The question here is at which biaxial strain in the (0001) plane the band gap of In8TeSe6S (R3m) reaches 1.107 eV, within 0.030 eV. We'll answer it with r2SCAN+D3(BJ) calculations in VASP. All structures had already been relaxed with PBE+D3(BJ) before these calculations. The runs are limited to -3, -2, -1 and 0 %, with nothing in between.

First try: −1 %, which gives 0.903 eV.

The value is below the target, but one run doesn't tell us which way to move. At −2 % we get 1.089 eV. So we're within the tolerance, and that ends the search.